Target: a mean nearest-neighbour distance of 2.4669 Å ± 0.0004 Å for AlInSbP (R3m). Parameter varied: thickness of a film with (11-20) faces. Method: r2SCAN, VASP. Only the settings 4.3, 6.4, 8.5 and 10.7 Å are available for the calculations.

First setting: 6.4 Å. Result: 2.4659 Å. This is too low. As the direction is not yet known, a second run is made at 4.3 Å, giving 2.4332 Å.

Since the last step increased the distance to the target, the search turns to the other side, at 8.5 Å, where the result is 2.4669 Å. The value is within the tolerance, which ends the search after three runs.